The goal was to find, among 16 crystals of space group I4/mmm, a crystal with a Young's modulus of 521.05 GPa, give or take 10.00 GPa. Candidates were calculated one by one with MACE-MPA-0 in MACE. Below are the candidates together with their volume per atom, as found in earlier calculations.

```
candidate      volume per atom (Å³)
Sr4Bi2O                       32.02
TaMo2                         16.37
Fe12Pt2SiGe                   12.40
Hf2WC3                        11.71
Sn4PbSe5                      28.17
AgPt2BiO4                     13.89
Co4Pd                         11.91
Sn5Te4Se                      31.73
Co4PdSi10                     13.54
HfAl8Co4                      13.75
YNbSi4                        18.83
Na4Ta2NbBiO12                 13.24
Ca4ZnO5                       13.40
AgHg4Pd4                      18.40
Sr3Al2O6                      13.24
Fe2Co3Pt2                     12.83
```

The choice of candidates drew on a pattern seen earlier in crystals of space group I4/mmm: where the volume per atom was larger, the Young's modulus was mostly lower.

The calculation for Sn4PbSe5, the first candidate, gave 51.92 GPa.

With the result too low, the next pick was Hf2WC3, whose volume per atom was smaller at 11.71 Å³. It gave 518.11 GPa.

This settled it: Hf2WC3 reached 518.11 GPa, meeting the target of 521.05 GPa after two runs.